### Finding the biaxial strain in the (0001) plane at which AlInP2 (P3m1) reaches the wanted density

Goal: the biaxial strain in the (0001) plane at which the density of AlInP2 (P3m1) reaches 3.911 g/cm³, within 0.010 g/cm³. Calculations with PBEsol in SIESTA answer this. At present, runs can be done only at -4.5, -3, -1.5 and 0 %.

We start at 0 % and obtain 3.651 g/cm³. So far the result is too low, and stretching a crystal usually lowers its density. The search therefore moves to -1.5 %, giving 3.733 g/cm³. A straight line through the last two results meets the target at about -4.8 %, so we run at the nearest available setting, -4.5 %, and get 3.905 g/cm³. This is close enough to the target, and the search ends after three runs.